The aim is to find, among 11 crystals of space group C2, one with a band gap of 4.091 eV within 0.100 eV. Candidates are calculated one after the other with PBE0@PBE in GPAW. All calculations start from structures relaxed with r2SCAN. The known mean atomic mass of the candidates is as follows.

| candidate | mean atomic mass (u) |
|---|---|
| GaIn3Hg2Se8 | 103.37 |
| Rb2GePbO4 | 64.35 |
| Sn2TeS3 | 76.87 |
| HfSi3Ge2N8 | 37.15 |
| CdGe2SnO7 | 44.40 |
| K2GePbO4 | 52.75 |
| Al2Ga2InSb4As | 87.02 |
| La3Y3Nb2O14 | 49.69 |
| Cs2GePbO4 | 76.21 |
| Ga3InHg2Se8 | 96.92 |
| Mg2SiSnN4 | 31.43 |

Among crystals of space group C2, a higher mean atomic mass has mostly gone with a smaller band gap in earlier results, and the search uses this as a guide.

We start with Al2Ga2InSb4As, which gives 1.503 eV.

Being below the target, this calls for a lower mean atomic mass. HfSi3Ge2N8, at 37.15 u, gives 4.153 eV.

The crystal matches the target value 4.091 eV within the tolerance, which ends the search.